At which pressure does the linear thermal expansion coefficient at 300 K of NbP (I4_1md) reach 3.99 ×10⁻⁶/K, within 0.06 ×10⁻⁶/K? To answer this, calculations with PBEsol in VASP are run at several settings. Runs can be made at 0, 3, 6 and 12 GPa, but not at values in between or beyond these.

We begin at 0 GPa, where the calculation yields 5.23 ×10⁻⁶/K. With the first setting at the end of the range giving a value that is too high, there is only one direction left in which to look. The search therefore continues with 6 GPa, which yields 4.52 ×10⁻⁶/K. A straight line through the last two runs reaches the target at about 10.5 GPa. The nearest available setting is 12 GPa, and there the result is 3.99 ×10⁻⁶/K. The result is close enough to the target value of 3.99 ×10⁻⁶/K to fall within the tolerance, and the search is complete after three runs.